Target: a band gap of 5.283 eV, within 0.080 eV. Candidates: 13 crystals that contain tin. Method: HSE06@PBE in GPAW, one candidate per run. Structures were taken from a prior relaxation with LDA. The following table lists the candidates with their mean atomic masses, which are known beforehand.

| candidate | mean atomic mass (u) |
|---|---|
| NaLaSn2O6 (Pmm2) | 50 |
| SiGe2SnO8 (C2/m) | 35 |
| HfSiGeSnO8 (I-4m2) | 44 |
| ZnSnP2 (Pmn2_1) | 62 |
| SnPbO3 (cubic perovskite) | 75 |
| Si3SnO8 (R3m) | 28 |
| Si3SnO8 (C2) | 28 |
| ZrSnPb2O6 (P4mm) | 72 |
| SnSiO4 (Cmmm) | 35 |
| Ge2SnO6 (C222) | 40 |
| HfSiSnO6 (P2) | 47 |
| Hf3SnO8 (Amm2) | 65 |
| Be2SiSnN4 (I-4) | 28 |

In earlier results for crystals that contain tin, mean atomic mass and band gap mostly change in opposite directions. Candidates are chosen accordingly.

The first candidate is Hf3SnO8. Its band gap comes out as 4.833 eV. Below target. Next is ZnSnP2, with a lower mean atomic mass (62 u). Result: 1.269 eV. The result for ZnSnP2 does not follow the trend in mean atomic mass. The search is continued with this in mind. Since the value is below the target, Si3SnO8 (R3m) is chosen next for its lower mean atomic mass of 28 u. It yields 5.229 eV. This meets the target of 5.283 eV, so the search ends with this crystal after three runs.